## Searching crystals with the wurtzite structure for a target elastic constant C11

The search covers 10 crystals with the wurtzite structure, looking for an elastic constant C11 of 329.44 GPa with a tolerance of 10.00 GPa. Each candidate is calculated separately with PBEsol in Quantum ESPRESSO. The following table collects the mean nearest-neighbour distance of each candidate from earlier calculations.

```
candidate,mean nearest-neighbour distance (Å)
BAs,2.0644
MgS,2.4445
BeS,2.0931
BP,1.9522
BeSe,2.2168
CuBr,2.4116
AlSb,2.6612
ZnSe,2.4373
AlAs,2.4567
HgS,2.5449
```

Among crystals with the wurtzite structure, a larger mean nearest-neighbour distance mostly goes with a lower elastic constant C11, according to earlier results. The search uses this trend to pick the next candidate. Calculation starts with ZnSe, whose elastic constant C11 comes out at 104.75 GPa. Since the result falls short of the target, the next choice is BP, whose mean nearest-neighbour distance of 1.9522 Å is smaller. It yields 412.69 GPa. Joining the last two points by a straight line gives about 2.0833 Å as the mean nearest-neighbour distance for the target. Among those left, BeS at 2.0931 Å is nearest, with a result of 190.97 GPa. From a linear estimate, the target should correspond to a mean nearest-neighbour distance of about 2.0051 Å. Next is BAs, whose mean nearest-neighbour distance of 2.0644 Å is nearest to that, giving 332.29 GPa. This crystal is the one sought, which ends the search after four runs.